### A worked example: screening crystals that contain arsenic by effective electron mass

Here we search among 10 crystals that contain arsenic for an effective electron mass of 0.054 mₑ. A result within 0.010 mₑ counts as a match. We calculate the candidates one after another with PBEsol in VASP. For each candidate, the minimum direct gap is already known from earlier calculations. The table that follows lists them.

| candidate | structure | minimum direct gap (eV) |
|---|---|---|
| Ga5InAs4P2 | R3 | 0.4 |
| Y2AsN | P3m1 | 1.3 |
| Al7As6P | R3m | 1.9 |
| Al8SbAs6P | Pmm2 | 0.9 |
| RbSn2As3O12 | R-3 | 2.6 |
| NaLi5As2 | P3m1 | 1.2 |
| Na3AsSe3 | R3c | 1.9 |
| Ca2AsCl | P3m1 | 1.7 |
| Ba2AsCl | R-3m | 1.0 |
| Ga5As3P2 | Cm | 0.9 |

When we choose among the candidates, a pattern from earlier results helps. In crystals that contain arsenic, those with a larger minimum direct gap mostly also have a larger effective electron mass.

1. We begin the search with Ba2AsCl. The result is 0.433 mₑ.
2. The result is above the target. Moving to a smaller minimum direct gap leads to Ga5InAs4P2, whose minimum direct gap is 0.4 eV. The calculation gives 0.056 mₑ.

This lies close enough to 0.054 mₑ, so the search ends with this crystal after two runs.